This section determines the pressure required for GaBPN (P3m1) to reach a density of 4.535 g/cm³ within 0.020 g/cm³. All runs were performed in VASP at the PBE level. The runs are restricted to the settings 0, 5, 10 and 15 GPa.

Starting at 5 GPa gave 4.467 g/cm³.

It is known that pressure raises the density. Because the current value is too low, 10 GPa was chosen next, and it yielded 4.589 g/cm³.

It was found that 4.535 g/cm³ falls between the results for 5 GPa and 10 GPa, which are neighbouring settings, while neither result is within the tolerance. The search was therefore ended without a match. 10 GPa is the closest, at 4.589 g/cm³. A linear estimate places the target at about 7.8 GPa.